Among 12 films that contain tungsten, the aim is to find one with a density of states near the Fermi level of 0.43 states/eV per atom, within 0.04 states/eV per atom. The density of states near the Fermi level is calculated with PBEsol in the unnamed plane-wave code, one candidate at a time. For each candidate, earlier calculations provide the mean nearest-neighbour distance. They are summarised below.

| candidate | crystal structure | film | mean nearest-neighbour distance (Å) |
|---|---|---|---|
| VWN2(100) | Imm2 | 5.6 Å | 2.0092 |
| NbWSi2C4(11-20) | P3m1 | 6.3 Å | 1.8867 |
| Zr3VW2C6(11-20) | – | 9 Å, V at the surface | 2.1124 |
| TiWSi2Ge2(110) | F222 | 4.1 Å | 2.4686 |
| WB3(10-10) | R-3m | 6.0 Å | 1.8028 |
| RuWN(100) | P4/nmm | 7.0 Å | 2.1832 |
| Ni5Ru2W3(110) | – | 9 Å, Ru at the surface | 2.5069 |
| VCo2WSi2(010) | Pmc2_1 | 6.8 Å | 2.3155 |
| TaW(010) | P2/m | 20.4 Å | 2.7210 |
| Ta2W2CN3(11-20) | P3m1 | 5.8 Å | 2.0803 |
| Ta4WMo5(110) | P4/mmm | 4.5 Å | 2.6071 |
| WSiO4(100) | Cmmm | 9.5 Å | 1.8206 |

Earlier work on films that contain tungsten links the mean nearest-neighbour distance to the density of states near the Fermi level. Where the mean nearest-neighbour distance is larger, the density of states near the Fermi level is mostly higher as well. This guides the selection.

1. First, Ta4WMo5(110) is examined. Its density of states near the Fermi level is 1.36 states/eV per atom.
2. This result is too high. A crystal with a smaller mean nearest-neighbour distance is taken next. This is WSiO4(100), with a mean nearest-neighbour distance of 1.8206 Å, and it gives 0.11 states/eV per atom.
3. The last two results define a straight line that meets the target at a mean nearest-neighbour distance near 2.0219 Å. The candidate VWN2(100), with 2.0092 Å, comes closest. The calculation gives 0.70 states/eV per atom.
4. A linear estimate based on the two most recent results suggests a mean nearest-neighbour distance of about 1.9229 Å. The nearest remaining crystal is NbWSi2C4(11-20), whose mean nearest-neighbour distance is 1.8867 Å. It gives 0.21 states/eV per atom.

The search ends without a match. The results so far and the rule that guided the search put the mean nearest-neighbour distance of the wanted crystal between 1.8867 Å and 2.0092 Å. None of the untried candidates falls in that range. The closest result was that of NbWSi2C4(11-20), at 0.21 states/eV per atom.